## Search over biaxial strain in the (0001) plane for a target volume per atom in Zn5Hg2SeS6 (R3m)

Using WC in SIESTA 5.4.2, we searched for the biaxial strain in the (0001) plane that brings the volume per atom of Zn5Hg2SeS6 (R3m) to 21.25 Å³, with a tolerance of 0.03 Å³. Only the settings -2.25, -1.5, -0.75 and 0 % were available for runs, and no values between them have been computed.

Our starting point was −0.75 %, where the calculation gave 21.43 Å³. The value obtained so far was too high, and since stretching a crystal usually gives it more volume, the search moved to −2.25 %, which gave 21.04 Å³. Drawing a straight line through the two most recent results puts the target near −1.44 %. We therefore chose −1.5 %, which is as close as the settings allow, and found 21.23 Å³. Since this is within the tolerance, the search was complete.